Biaxial strain in the (001) plane needed to reach a target volume per atom in SnSiO4 (Cmmm)

Using rev-vdW-DF2 in CP2K 2026.2, we determine at which biaxial strain in the (001) plane the volume per atom of SnSiO4 (Cmmm) comes to 10.046 Å³, within 0.020 Å³. Calculations are available only at the following settings: -1.5, -0.75, 0, +0.75 and +1.5 %.

We begin at 0 %, where the calculation gives 10.258 Å³.

Because stretching a crystal usually gives it more volume, a result that is too high tells us which side to search on. The next run uses -1.5 % and gives 10.054 Å³.

The value is within the tolerance, which completes the search after two runs.